The question was at which strain along [0001] under uniaxial stress the volume per atom of SnC (P6_3mc) reached 16.066 Å³, within 0.020 Å³. I answered it with calculations using PBEsol in VASP. Runs were possible at -1.2, 0, +1.2 and +2.4 % and at no other settings.

At +2.4 %, the first result was 16.193 Å³.
The result so far was too high, and stretching a crystal usually gives it more volume. That pointed to +1.2 % as the next setting, which gave 16.054 Å³.
With that run inside the tolerance, the search was complete after two runs.
Between the runs, an interpolation put the exact value of 16.066 Å³ at around +1.30 %.